Which strain along [1-100] under uniaxial stress gives TiCoSi (P-62m) a density of 5.904 g/cm³, to within 0.005 g/cm³? We find out by calculating with PBEsol in VASP 6.6.1. The settings we can actually compute are -2, -1, 0, +1 and +2 %, and that is the full list.

At 0 %, our first calculation gives 5.943 g/cm³. Right now we are too high. Here the physics helps: stretching a crystal usually lowers its density. That points us to +1 %, which gives 5.918 g/cm³. If we draw a straight line through the last two points, it reaches the target near +1.6 %. We run the closest available setting, +2 %, and get 5.893 g/cm³. The results for the neighbouring settings +1 % and +2 % straddle 5.904 g/cm³, but neither comes within the tolerance. +2 % is the closer of the two and gives 5.893 g/cm³. Joining the two results with a straight line, we reach 5.904 g/cm³ at about +1.6 %.